# Search over biaxial strain in the (0001) plane for a target strain normal to the plane in WSeS (P-6m2)

This section determines the biaxial strain in the (0001) plane required for WSeS (P-6m2) to reach a strain normal to the plane of 0.832 % within 0.080 %. All runs were performed in VASP 6.6.1 at the PBE+D3(BJ) level. Calculations are available only at -2.4, -1.2, +1.2 and +2.4 %.

The first run, at +2.4 %, gave -0.826 %. It is known that a crystal that is stretched in a plane usually gets thinner across it. Because the current value is too low, +1.2 % was chosen next, and it yielded -0.418 %. Joining the last two results by a straight line puts the target at roughly -2.5 %. At -2.4 %, the nearest available setting, the result was 0.862 %. This is within the tolerance of the target, and the search was ended after three runs.